A search of crystals that contain nitrogen for a given band gap

Among 10 crystals that contain nitrogen, one with a band gap of 1.325 eV, within 0.100 eV, is sought. Calculations use G0W0@PBE in VASP 6.6.1, one candidate per run. Structural relaxation was done separately, with PBE, before these runs. Each candidate's mean atomic mass is known in advance:

```
candidate  structure  mean atomic mass (u)
K2PH4N            Pm                  15.9
B3PN2           Imm2                  15.2
Sc3InN4         Cmmm                  38.2
Ga3InN4           Pm                  47.5
ScGa2N3       P6_3mc                  37.7
YSc2InN4        Pmm2                  43.7
Sc3AlN4         Cmmm                  27.2
GaAl3N4         P3m1                  25.8
Ca3SbN         Pm-3m                  51.2
ScAlGaN3        P3m1                  30.6
```

Among crystals that contain nitrogen, a higher mean atomic mass has mostly gone with a smaller band gap in earlier results. The search uses this to choose candidates.

First run: ScAlGaN3, giving 2.591 eV. YSc2InN4 follows, chosen for its higher mean atomic mass of 43.7 u. Result: 1.393 eV. Search complete: YSc2InN4, with 1.393 eV, after two runs.